For Hf3Se2S4 (single layer), the question is which biaxial strain in its plane gives a band gap of 1.948 eV, with a tolerance of 0.020 eV. The runs use HSE06@PBE in GPAW. The geometries come from an earlier relaxation with r2SCAN. Calculations are available only at -1.5, -0.75, 0, +0.75 and +1.5 %.

The search begins at -1.5 %, which gives 1.617 eV. The search began at the end of the range of settings, where the result came out too low. This leaves settings on one side only. With 0 % the calculation gives 1.839 eV. The last two runs, joined by a straight line, point to about +0.74 %. The nearest setting on offer is +0.75 %. It gives 1.944 eV. This meets the target of 1.948 eV within the tolerance, which ends the search.